YCd3 (Fm-3m): finding the pressure that gives a chosen volume per atom

This section determines the pressure at which YCd3 (Fm-3m) attains a volume per atom of 22.278 Å³, with a tolerance of 0.070 Å³. All runs use PET-OMat-S in UPET 0.3.1. Runs are possible at 0, 1, 2, 3 and 4 GPa and at no other setting.

A first calculation at 0 GPa gives 23.276 Å³. The value so far is too high. It is known that pressure lowers the volume per atom. The next setting is therefore 2 GPa, on the side this points to. It gives 22.485 Å³. The target is still ahead. The next setting, 3 GPa, gives 22.147 Å³. Between the neighbouring settings 2 GPa and 3 GPa, the result passes the target of 22.278 Å³. Neither setting comes within the tolerance. The closest value belongs to 3 GPa and is 22.147 Å³. An estimate by straight-line interpolation gives about 2.6 GPa for the target.